Runs with PBEsol in VASP 6.6.1 are to find the pressure at which the density of MgS (rock salt) is 2.87 g/cm³, within 0.02 g/cm³. The settings are limited to 0, 3, 6, 9 and 12 GPa.

The first setting, 0 GPa, gives 2.70 g/cm³. The result so far is too low, and pressure raises the density. 3 GPa is therefore next and gives 2.79 g/cm³. A straight line through the last two results points to about 5.7 GPa. 6 GPa is the nearest setting and gives 2.88 g/cm³. 6 GPa meets the target: 2.88 g/cm³, against 2.87 g/cm³, after three runs.